Finding the biaxial strain in the plane normal to [111] that gives Cu (fcc) a target pressure

This brief looks for the biaxial strain in the plane normal to [111] at which Cu (fcc) has a pressure of 2.8 GPa, to within 0.3 GPa. The calculations use r2SCAN and are run with the unnamed code. For reference, the available settings are -2.5, -1.67, -1.25, -0.83 and -0.42 %, and no others.

At -0.42 %, the first calculation yields 0.9 GPa.

The value so far is too low. Since stretching a crystal lowers the pressure in it, the next run moves to -0.83 %, which gives 1.9 GPa.

From the last two runs, a linear estimate gives roughly -1.20 %. The next run is at -1.25 %, the nearest available setting, with a result of 2.9 GPa.

This lies within the tolerance, so the search ends after three runs.